Which of the crystals that contain yttrium has the wanted minimum direct gap?

The search covers 12 crystals that contain yttrium, looking for a minimum direct gap of 1.81 eV within 0.20 eV. I calculated the minimum direct gap for one candidate at a time, with PBE in Quantum ESPRESSO 7.5. The table below lists the formation energy for each candidate, as known from earlier calculations.

```
candidate          formation energy (eV/atom)
YScO3 (R3c)                            -3.536
Y2Sc3GaN6 (Cm)                         -1.455
YSc2GaN4 (R3m)                         -1.325
YSc2GaN4 (P4/mmm)                      -1.301
Y3AlO6 (R3)                            -3.293
YTaPb2O6 (P4/mmm)                      -2.200
CaYGaO4 (I4mm)                         -2.682
Y2Ti2O7 (Fd-3m)                        -3.343
YSc2InN4 (I4/mmm)                      -1.240
La3YO6 (Pm)                            -3.404
Y2Hf2InN5 (R-3m)                       -1.378
Y2Al3GaN6 (Cm)                         -1.154
```

Among crystals that contain yttrium, a higher formation energy has mostly gone with a smaller minimum direct gap in earlier results. I used that to guide the choice.

The first candidate is La3YO6, and its minimum direct gap comes out at 4.02 eV. This is more than the target, which points toward a higher formation energy. YTaPb2O6, with -2.200 eV/atom, gives 1.74 eV. This is close enough to the target of 1.81 eV, so the search ends here, after two runs.